Matching a target Young's modulus within a set of crystals of three elements

Which of 17 crystals of three elements has a Young's modulus of 65.6 GPa, within 10.0 GPa? The Young's modulus is calculated with PBE in Quantum ESPRESSO for one candidate at a time. For each candidate, the volume per atom is already available from earlier calculations. Values are listed below.

| candidate | structure | volume per atom (Å³) |
|---|---|---|
| YGaN2 | P3m1 | 15.13 |
| ScAlP2 | P3m1 | 23.49 |
| Sr4SeS3 | Pm-3m | 28.63 |
| ScGaO3 | R32 | 11.01 |
| Si4Ge3C | P-43m | 18.44 |
| Y2Te2S | P-6m2 | 34.17 |
| Al4As3P | P-43m | 22.80 |
| NaYF4 | R-3m | 14.47 |
| LiIn2Pd | Heusler | 18.26 |
| BaPbO2 | P4/mmm | 20.02 |
| YTi3N4 | Pm-3m | 10.90 |
| LaGaO3 | cubic perovskite | 11.96 |
| InAgO2 | R-3m | 15.28 |
| SrZn2N2 | P-3m1 | 13.78 |
| LiZnN | half-Heusler | 9.90 |
| LuYN2 | P4/mmm | 14.03 |
| Ta2OsW | Heusler | 16.51 |

Guide for the choice: in earlier results on crystals of three elements, those with a larger volume per atom mostly had a lower Young's modulus. LiZnN is calculated first: 203.1 GPa. A candidate with a larger volume per atom should bring the value down. The next one is LiIn2Pd, whose volume per atom is 18.26 Å³, and it gives 69.5 GPa. This crystal is the one sought. Search complete.